We determine, through calculations with PET-OMat-S in UPET, the strain along [100] under uniaxial stress at which the volume per atom of Nb2Cr2CN (P4mm) equals 11.38 Å³ within 0.01 Å³. Runs were possible at -4.5, -3, -1.5 and 0 % and at no other settings, which limits the question to these points.

The first run, at 0 %, gives 11.58 Å³. The value so far was too high. Because stretching a crystal usually gives it more volume, the next run used -3 %, which gave 11.45 Å³. Drawing a straight line through the last two results places the target near -4.6 %. The run at -4.5 %, the nearest possible setting, gives 11.38 Å³. That is close enough to the target of 11.38 Å³, and the search is complete after three runs.